Task: find the pressure at which the maximum zone-centre phonon frequency without LO shift of SrF2 (fluorite) reaches 283.8 cm⁻¹, within 2.0 cm⁻¹. We answer this with PBE calculations in Quantum ESPRESSO 7.5. You can run the calculation at 0, 2, 4, 6 and 8 GPa, but at no other setting.

At 4 GPa, the first run gives 295.1 cm⁻¹. The result is above the target. To find the direction, we run at 2 GPa. This gives 283.4 cm⁻¹. This is close enough to 283.8 cm⁻¹. We stop after two runs.